### Setting the effective hole mass of TiO2 (I4_1/amd) by varying the biaxial strain in the (001) plane

For TiO2 (I4_1/amd), the effective hole mass depends on the biaxial strain in the (001) plane. The aim is an effective hole mass of 1.435 mₑ, within 0.006 mₑ. We calculate it with PBE in SIESTA 5.4.2. The choice of setting is limited. A run can be made at -1, 0, +1 and +2 % only.

The first setting is 0 %. It gives 1.479 mₑ. The result lies too high. A single run cannot tell us the direction. A second run at +2 % gives 1.414 mₑ.

A straight line through the last two runs reaches the target at about +1.4 %. The nearest available setting is +1 %. It gives 1.439 mₑ. This is within the tolerance. No further run is needed.